Which of the 12 films with (001) faces that contain oxygen has an electron affinity within 0.10 eV of 4.26 eV? I calculated the candidates in turn with PBE, using GPAW 26.7.0. The band gap of each candidate is known from earlier calculations and is listed below.

```
candidate     crystal structure                    film  band gap (eV)
HfO2(001)                  Pbca                   5.1 Å            2.8
LaInO3(001)                Pnma                  11.5 Å            2.1
MgTa2O6(001)           P4_2/mnm                   9.3 Å            2.6
CdSnO3(001)                Pnma                   8.3 Å            0.7
SiO2(001)              P4_32_12                   8.8 Å            3.6
GeSnO4(001)              P2_1/c                  10.3 Å            1.0
AlInO3(001)                C2/m                   5.9 Å            1.1
TiSi2O6(001)               C2/c                   5.0 Å            0.6
YVO4(001)                I4_1/a                   5.7 Å            3.1
LaNbO4(001)              I4_1/a                  11.7 Å            3.9
Ge3SO5(001)                   –  11 Å, S at the surface            1.6
Si2SnO6(001)               C2/c                   5.1 Å            1.9
```

Among films with (001) faces that contain oxygen, a larger band gap has generally gone together with a smaller electron affinity in earlier results. The selection here is guided accordingly. The calculation for CdSnO3(001), the first candidate, gives 5.89 eV. The value is too high. Moving to a larger band gap, the next candidate was MgTa2O6(001), with 2.6 eV, and it gave 4.92 eV. Draw a straight line through the last two points. It reaches the target at a band gap of roughly 3.9 eV. LaNbO4(001), at 3.9 eV, is the closest match left. It gives 3.02 eV. A linear estimate from the last two results points to a band gap near 3.1 eV. The closest remaining candidate is YVO4(001), at 3.1 eV, which gives 4.26 eV. This crystal is therefore the one that was sought.